Matching a target Grüneisen parameter within a set of crystals of space group Pnma that contain silicon

Search among 9 crystals of space group Pnma that contain silicon for a Grüneisen parameter of 2.351, within 0.020. Method: r2SCAN in VASP 6.6.1, one candidate per run.

For each candidate, the Debye temperature is already available from earlier calculations. Values are listed below.

```
candidate  elastic Debye temperature (K)
ZrNiSi                             539.9
HfRuSi                             401.0
ZrPdSi                             467.2
NbPtSi                             381.1
HfWSi                              390.2
HfPtSi                             372.4
TaPtSi                             317.8
ZrPtSi                             417.5
ZrMoSi                             502.9
```

The choice relies on earlier results for crystals of space group Pnma that contain silicon: where the Debye temperature is higher, the Grüneisen parameter is mostly smaller.

The first candidate is ZrPdSi, with a Grüneisen parameter of 1.865. That is too low. Next comes a crystal with a lower Debye temperature: HfPtSi, at 372.4 K. It gives 2.066. The value is too low. TaPtSi, with a lower Debye temperature of 317.8 K, comes next and gives 2.337. With a target of 2.351, this crystal meets the criterion, and no further crystals are needed.